The biaxial strain in the (001) plane is sought at which the minimum direct gap of Si7Ge (P-43m) comes to 0.360 eV, to within 0.010 eV. Runs use PBE with FLEUR. The crystal structures were relaxed beforehand with PBEsol. Calculations are available only at -2.25, -1.5, -0.75 and 0 %.

The first run, at 0 %, gives 0.393 eV. Because the first run, at the end of the range, gave too high a value, all remaining candidates lie on one side. The next is -1.5 %, with a result of 0.274 eV. A straight line through the last two runs reaches the target at about -0.42 %. The nearest available setting, -0.75 %, gives 0.338 eV. The target of 0.360 eV lies between the results for -0.75 % and 0 %, which are neighbouring settings, but neither result is within the tolerance. The closest is -0.75 %, with 0.338 eV. A straight line between the two results reaches the target at about -0.45 %.